The aim is to find the biaxial strain in the (100) plane that brings the minimum direct gap of AlAgTe2 (I-42d) to 1.43 eV with a tolerance of 0.01 eV. Calculations are carried out at the r2SCAN-L level in VASP 6.6.1. The calculations employ structures relaxed in advance with HSE06. The search is restricted to the discrete settings -3, -1.5, 0, +1.5 and +3 %.

A first run is performed at 0 % and gives 1.54 eV.
The value so far is above the target. To establish the direction of change, a second run is made at +3 %, returning 1.43 eV.
The target of 1.43 eV is reached at +3 %, where the value is 1.43 eV. In total, two runs were needed.